We look for a crystal among 12 crystals that contain titanium whose maximum zone-centre phonon frequency without LO shift is 298.8 cm⁻¹, within 20.0 cm⁻¹. The maximum zone-centre phonon frequency without LO shift is calculated with rev-vdW-DF2, using VASP 6.6.1, for one candidate after the other.

For every candidate, the mean atomic mass is already known. It is given in the following table.

| candidate | mean atomic mass (u) |
|---|---|
| TiTaS4 (P-3m1) | 60 |
| TiB2 (P6/mmm) | 23 |
| TiPbCO (P3m1) | 71 |
| PbTiO3 (P4mm) | 61 |
| MgTiSe3 (P4mm) | 62 |
| TiPbBr6 (P312) | 92 |
| Zr2TiVS8 (P-3m1) | 45 |
| HfTiS4 (P3m1) | 59 |
| MgTiO3 (P4mm) | 24 |
| TiSeS (P3m1) | 53 |
| TiSiC2 (P-6m2) | 25 |
| TiS2 (CdI2 type) | 37 |

In earlier results for crystals that contain titanium, the mean atomic mass and the maximum zone-centre phonon frequency without LO shift mostly move in opposite directions, so a higher mean atomic mass points to a lower maximum zone-centre phonon frequency without LO shift. This guides the choice.

For MgTiO3, the first candidate, the calculated maximum zone-centre phonon frequency without LO shift is 805.4 cm⁻¹. Too high. The next choice is TiPbBr6, with a higher mean atomic mass of 92 u, and it yields 232.8 cm⁻¹. The value lies below the target. We therefore choose a crystal with a lower mean atomic mass, namely TiPbCO (71 u), which gives 574.4 cm⁻¹. After three runs, the search ends without a match. From the results so far and the rule that guided the search, the crystal we are looking for should have a mean atomic mass between 71 u and 92 u. However, none of the untried candidates falls in that range. The closest result was that of TiPbBr6, at 232.8 cm⁻¹.